Using PBE+D3(BJ) calculations in VASP 6.6.1, one crystal at a time, we look among 10 crystals of space group R3m that contain selenium for a maximum zone-centre phonon frequency without LO shift of 279 cm⁻¹, within 10 cm⁻¹.

The mean nearest-neighbour distance of every candidate is already known from earlier calculations, and the values are collected in the following table.

| candidate | mean nearest-neighbour distance (Å) |
|---|---|
| WTeSe | 2.6048 |
| ScSbTe2Se | 2.8608 |
| Ga2SeS | 2.4088 |
| InBiTeSe2 | 2.8510 |
| Al2SeS | 2.3817 |
| BiAsTeSe2 | 2.8070 |
| In2SeS | 2.5981 |
| ScAsTe2Se | 2.7774 |
| Al4TeSe2S | 2.4718 |
| GaInSe3 | 2.5159 |

Earlier results for crystals of space group R3m that contain selenium show that mean nearest-neighbour distance and maximum zone-centre phonon frequency without LO shift mostly move in opposite directions, so that a larger mean nearest-neighbour distance tends to go with a smaller value of maximum zone-centre phonon frequency without LO shift. We use this to guide the choice among the candidates.

Beginning with InBiTeSe2, we find 175 cm⁻¹. We are below the target and therefore move to a smaller mean nearest-neighbour distance. For WTeSe, at 2.6048 Å, we find 276 cm⁻¹. This is the crystal we were looking for, and it took two runs to find it.